Volume per atom of LiCl (rock salt) as a function of biaxial strain in the (111) plane

Which biaxial strain in the (111) plane gives LiCl (rock salt) a volume per atom of 17.6 Å³, within 0.1 Å³? This is found by calculation, with SevenNet-0 in SevenNet. Calculations are limited to 0, +1, +2 and +3 %.

At 0 %, the first calculation gives 16.9 Å³. The value so far is too low. Since stretching a crystal usually gives it more volume, the next setting is +2 %, on the side this points to. It gives 17.4 Å³. The last two runs, joined by a straight line, point to about +2.8 %. The run is made at +3 %, the nearest setting, and gives 17.6 Å³. That is within the tolerance, so the search ends here.